The aim is to find the biaxial strain in the (0001) plane at which GaInSe2 (R3m) has a volume per atom of 26.106 Å³, to within 0.050 Å³. Calculations were carried out with LDA in CP2K 2026.2. Runs can be carried out at -1, 0, +1 and +2 % and at no other settings.

At 0 %, the initial calculation yields 25.773 Å³.

The result up to this point is too low. Given that stretching a crystal usually gives it more volume, the setting +2 % is taken next, and it gives 26.371 Å³.

A linear estimate from the last two results places the target near +1.1 %, so the next run is made at +1 %, yielding 26.074 Å³.

As this lies within the tolerance around the target value, 26.106 Å³, the search stops here after three runs.